## Finding the biaxial strain in the (001) plane that sets the in-plane stress of ZrHfNb2O8 (Amm2)

Goal: find the biaxial strain in the (001) plane that gives ZrHfNb2O8 (Amm2) an in-plane stress of 5.608 GPa, to within 1.000 GPa. Each run is a PET-MAD-S 1.6 calculation in UPET 0.3.1. The available settings are -2, -1, +1 and +2 %. No other settings can be run.

We start at -1 %. The result is -5.851 GPa. The value so far is too low. Since more stretching needs more tensile stress, the next setting is +1 %. It gives 5.637 GPa. The value is close enough. The search ends after two runs. For exactly 5.608 GPa, interpolation gives about +0.99 %.